### Adjusting the pressure to obtain a given mean nearest-neighbour distance in Y2Sc3AlN6 (C2/m)

This section describes how I searched for the pressure at which the mean nearest-neighbour distance of Y2Sc3AlN6 (C2/m) equals 2.194 Å within 0.002 Å, with calculations at the r2SCAN level in the unnamed code. Only 0, 5, 10 and 15 GPa can be used as settings.

A first run at 0 GPa results in 2.210 Å. The value so far is too high. Since pressure usually brings the atoms closer together, I moved to 10 GPa, which gave 2.178 Å. A linear estimate from the last two points gives about 5.0 GPa, so I chose the nearest available setting, 5 GPa. This yields 2.194 Å. This is within the tolerance of the target, so I stopped the search here.